# Density of states near the Fermi level of crystals of space group P2/m: search for a target value

This search looked among 10 crystals of space group P2/m for one with a density of states near the Fermi level of 0.434 states/eV per atom, within 0.007 states/eV per atom, calculating one candidate after another with LAK in VASP 6.6.1. The structures used here came from an earlier relaxation with r2SCAN. The table below lists the known mean atomic mass of each candidate.

```
candidate   mean atomic mass (u)
SrZn2N2                     49.3
HfTi2MoC4                   52.3
TiTaNb2C4                   57.8
ZrWMo2N4                    65.4
PtSnTe4                    137.4
Al3Cu2Ag                    52.7
InCuAu2Sn4                 130.9
TiPdTe2S2                   78.9
PtSnSe4                    104.9
AgW3                       164.8
```

For crystals of space group P2/m, a higher mean atomic mass had mostly gone with a higher density of states near the Fermi level in earlier results, and this was used to decide which candidate to try.

The search began with ZrWMo2N4, which gave 0.454 states/eV per atom. Being too high, the result pointed to a lower mean atomic mass. Al3Cu2Ag (52.7 u) was calculated next and gave 0.288 states/eV per atom. By a straight line through the last two points, the target lay at a mean atomic mass of about 63.9 u. Among the remaining candidates TiTaNb2C4 was nearest (57.8 u) and gave 0.326 states/eV per atom. Across three runs, the best result was 0.454 states/eV per atom, obtained for ZrWMo2N4. The results and the rule guiding the search indicated that the wanted crystal should have a mean atomic mass between 57.8 u and 65.4 u. Since no untried candidate lay in that range, the search was ended there.